### The minimum direct gap of crystals that contain bismuth and the selection of a candidate

We looked for a crystal with a minimum direct gap of 2.041 eV, within 0.200 eV, among 14 crystals that contain bismuth. Each candidate was calculated in turn with HSE06 in VASP 6.6.1. The calculations started from structures that had already been relaxed with r2SCAN.

For every candidate, the mean atomic mass had been known beforehand. The values are given below.

```
candidate   structure  mean atomic mass (u)
NaHfTiBiO6      F-43m                  55.4
ScBiO3          P-3m1                  60.4
GaAu2BiO4       P-3m1                  92.1
LaBiO3          P-3m1                  79.2
AgAu3Bi4O8       Imm2                 103.9
YBiO3           P-3m1                  69.2
K5Sr2Bi3       I4/mmm                  99.8
BiPSe4           Cmcm                  92.6
NaZr2BiO6          R3                  51.0
Ga4BiP3         P-43m                  72.6
NaHf2BiO6          R3                  68.5
CaAlBiO        P6_3mc                  73.0
Sr6BiAsN2       Fm-3m                  83.8
ScBiO3            R3c                  60.4
```

Earlier results for crystals that contain bismuth had shown that those with a higher mean atomic mass mostly had a smaller minimum direct gap, and this guided the choice. For LaBiO3, the first candidate, the minimum direct gap was 3.623 eV. Too high a value led to K5Sr2Bi3, whose mean atomic mass of 99.8 u was higher. The calculation gave 0.466 eV. A straight line through the last two results put the target at a mean atomic mass of about 89.5 u. Of the candidates left, GaAu2BiO4 came nearest, at 92.1 u, and it gave 1.932 eV. This crystal was therefore the one sought, and the search ended after three runs.